The search covers 9 crystals of space group I4/mmm. The goal is a band gap of 3.95 eV, within 0.20 eV. One by one, candidates get a G0W0@PBE calculation in VASP. The crystal structures were relaxed beforehand with a different method, r2SCAN. We already know the mean atomic mass of all candidates. Here it is.

\begin{tabular}{lr}
\hline
candidate & mean atomic mass (u) \\
\hline
NbAl3 & 43.46 \\
SrCu2S2 & 55.77 \\
Sr2TiO4 & 41.01 \\
Al3W & 66.20 \\
La2MgO4 & 52.30 \\
Nb2O5 & 37.97 \\
TaAl3 & 65.47 \\
SrO2 & 39.87 \\
Sr2ZrO4 & 47.21 \\
\hline
\end{tabular}

A rule of thumb guides the next pick. In earlier results for crystals of space group I4/mmm, those with a higher mean atomic mass mostly have a smaller band gap.

We start with Al3W. The result is 0.00 eV.

Too low. Sr2ZrO4 has a lower mean atomic mass, namely 47.21 u, so it comes next. It gives 4.97 eV.

A straight line through the last two results puts the target at a mean atomic mass of about 51.11 u. Of the crystals left, La2MgO4 comes closest, at 52.30 u. It gives 3.96 eV.

This crystal is the one that was sought, and the search stops.